# Finding the pressure that gives LiF (rock salt) a chosen change in volume per atom

We want to find the pressure at which LiF (rock salt) has a change in volume per atom of -10.1 %, to within 0.5 %. The calculations are done with r2SCAN+D3(BJ) in GPAW. For this question, only the settings 5, 10, 15 and 20 GPa are open to us in the runs.

We begin with 15 GPa, which yields -13.1 %. The value is below the target. A single run does not show the direction, so we try 20 GPa next and obtain -15.8 %. A straight line through the last two runs reaches the target at about 9.4 GPa. The nearest available setting is 10 GPa, which gives -9.8 %. The target is reached within the tolerance after three runs, and the search is complete.

All of the runs discussed so far are gathered below, in the order in which they were made.

| pressure (GPa) | change in volume (%) |
|---|---|
| 15 | -13.1 |
| 20 | -15.8 |
| 10 | -9.8 |